Adjusting pressure to reach a chosen mean nearest-neighbour distance in ZrHfSi2O8 (I-4m2)

For ZrHfSi2O8 (I-4m2), I searched for the pressure that brings the mean nearest-neighbour distance to 1.7251 Å ± 0.0010 Å. All runs used MACE-MPA-0 in MACE. The available settings are limited to 0, 3, 6 and 12 GPa, and I have no runs at any other value.

I started at 12 GPa and obtained 1.7000 Å. So far the result is too low. It is known that pressure usually brings the atoms closer together. On that basis I continued with 3 GPa, which gave 1.7184 Å. The linear estimate from the two latest runs is -0.3 GPa. Taking the nearest setting, 0 GPa, I obtained 1.7254 Å. The result lies within the tolerance of the target, so no further runs are needed.